The aim is to find the biaxial strain in the (0001) plane at which InHg (R-3m) has a density of 10.41 g/cm³, within 0.03 g/cm³. The density is calculated with PBEsol in the unnamed plane-wave code. The settings at which a run can be performed are -2.4, -1.2, 0, +1.2 and +2.4 %, and no intermediate values are available.

The first run, at 0 %, gives 10.69 g/cm³. With the result too high, the search turns to the side indicated by physics: stretching a crystal usually lowers its density. Accordingly, +2.4 % is run next and returns 10.42 g/cm³. The value is within the tolerance. The search ends.